The task is to find, among 8 crystals of space group P4mm, a crystal whose effective hole mass is 0.575 mₑ within 0.010 mₑ. Each candidate is calculated in turn with r2SCAN+rVV10, using the unnamed code. Table: band gap for each candidate, taken from earlier calculations.

| candidate | band gap (eV) |
|---|---|
| MgZnSn2O4 | 1.567 |
| ZnSn3O4 | 1.165 |
| ZnCdSn2O4 | 1.151 |
| BaSnO2 | 1.137 |
| LaBiI2O2 | 1.921 |
| ZnSnO2 | 1.763 |
| CaZnSn2O4 | 1.666 |
| GeSnS2 | 0.338 |

Among crystals of space group P4mm, a larger band gap mostly goes with a larger effective hole mass, as earlier results show. The search uses this to pick candidates.

We start with MgZnSn2O4 and obtain 0.643 mₑ. Too high, so we move to a smaller band gap. For ZnSn3O4, with 1.165 eV, the result is 0.823 mₑ. Against the rule of thumb, ZnSn3O4 moved the value away from the target. The band gap alone does not decide the outcome. Since the result is too high, the next candidate has a smaller band gap. ZnCdSn2O4, with 1.151 eV, gives 0.575 mₑ. This is the crystal sought. It was found after three runs.